Finding the pressure that gives SnGeSiC (Pmm2) a wanted volume per atom

We determine the pressure for which the volume per atom of SnGeSiC (Pmm2) equals 17.643 Å³ within 0.050 Å³, and we do so by running PBEsol calculations in VASP. Our runs are limited to the settings 0, 1.5, 3 and 4.5 GPa.

At 0 GPa, our first run yields 17.811 Å³.

The current value is too high, and pressure lowers the volume per atom. The next setting is therefore 1.5 GPa. It returns 17.542 Å³. The target of 17.643 Å³ lies between the results for 0 GPa and 1.5 GPa, two neighbouring settings, but neither result falls within the tolerance. The closest is 1.5 GPa, with 17.542 Å³. A straight line between the two results reaches the target at about 0.9 GPa.